The aim here is to find the biaxial strain in the (001) plane at which the band gap of InP (zinc blende) reaches 1.289 eV, within 0.007 eV. The calculations use G0W0@LDA in ABINIT 10.8.3. The crystal structures had been relaxed with PBEsol before these calculations. Calculations were possible only at -1, 0, +1 and +2 %.

Our first run is at 0 %, and it comes out at 1.274 eV. That is too low, and one run does not tell us which way to go, so a second run follows at +2 %. It gives 1.041 eV. Since the result moved away from the target, we try the other side at -1 %. The result is 1.292 eV. Since the result now agrees with the target within the tolerance, no further runs are needed. Between the runs, an interpolation gives about -0.83 % for exactly 1.289 eV.